At which pressure does the mean nearest-neighbour distance of AlH3 (R-3c) come to 1.711 Å, within 0.001 Å? Calculations with PBE in GPAW answer this. The settings that can be run are 0, 1.5, 3 and 4.5 GPa, and nothing in between.

We start at 0 GPa and obtain 1.724 Å. So far the result is too high, and it is known that pressure usually brings the atoms closer together. The search therefore continues with 1.5 GPa and obtains 1.717 Å. Next, a linear estimate from the last two runs gives about 2.8 GPa, so the run is made at 3 GPa. It gives 1.711 Å. Since this is within the tolerance, no further runs are needed. In total the search took three runs.